The task is to locate the strain along [100] under uniaxial stress for which the uniaxial stress of Al4CoIr (Cmmm) equals 4.4 GPa, with a tolerance of 0.5 GPa. All runs use MACE-MPA-0 in MACE. Runs can be carried out at -1.5, -0.75, +0.75 and +1.5 %, and at no other settings.

A first calculation is made at −0.75 % and gives −2.4 GPa. It is known that more stretching needs more tensile stress. With the current value too low, the search therefore continues at +0.75 %, where the result is 2.1 GPa. A straight line through the last two runs reaches the target at about +1.52 %. The nearest available setting is +1.5 %, which gives 4.2 GPa. That value is acceptable, and the search is complete.